### A target minimum direct gap among crystals of space group I-42m

Here are 14 crystals of space group I-42m. We want one whose minimum direct gap comes to 1.7 eV, within 0.1 eV. Candidates are calculated one after another with r2SCAN+rVV10 in the unnamed code.

The volume per atom of every candidate is known from previous calculations. Here they are.

| candidate | volume per atom (Å³) |
|---|---|
| Ga4SbAsP2 | 22.59 |
| KHf2BiO6 | 13.38 |
| In4SbAsP2 | 28.25 |
| TiTa2SnO8 | 11.35 |
| LaGa2BiO6 | 11.53 |
| Li3PS4 | 19.22 |
| SrCaSn2O6 | 12.77 |
| KPb2BiO6 | 14.54 |
| Al4SbAsP2 | 22.97 |
| KLaTi2O6 | 11.78 |
| Ca2AlAgTe4 | 36.62 |
| ZnBe3O4 | 7.88 |
| Be3CdO4 | 8.67 |
| Zn2AlAgTe4 | 29.16 |

In earlier results for crystals of space group I-42m, those with a larger volume per atom mostly had a smaller minimum direct gap. This rule shapes which candidate comes next.

1. We start with Li3PS4. The calculation gives 3.2 eV.
2. The result is too high. The next pick is Zn2AlAgTe4, with a larger volume per atom of 29.16 Å³. It returns 1.6 eV.

That makes this crystal the answer. It took two runs to find it.